Which biaxial strain in the (0001) plane brings the density of AuPd (R-3m) to 15.627 g/cm³? We accept results within 0.020 g/cm³. Each run is done with VASP at the PBEsol level. Runs are only possible at 0, +0.8, +1.6 and +2.4 %.

The first run, at +1.6 %, gives 15.764 g/cm³. So far the result is too high. From physics, stretching a crystal usually lowers its density. The next setting is chosen on the side this points to. +2.4 % gives 15.637 g/cm³. This matches 15.627 g/cm³ within the tolerance. No further runs are needed.